Tuning the band gap of Al3BN4 (P-43m) through the biaxial strain in the (001) plane

At which biaxial strain in the (001) plane does Al3BN4 (P-43m) attain a band gap of 2.823 eV within 0.020 eV? I address this question with PBEsol in PySCF. For this question I was limited to 0, +1.2, +2.4 and +3.6 %.

I start at 0 % and obtain 3.210 eV. I began at an extreme of the setting range and obtained a value above the target. That left settings on one side only, and I continued with +1.2 %, which yielded 3.065 eV.

From a linear estimate based on the last two runs, I expect the target near +3.2 %. I run the closest available setting, +3.6 %, and obtain 2.828 eV. This matches the target of 2.823 eV within the tolerance, so I stopped the search after three runs.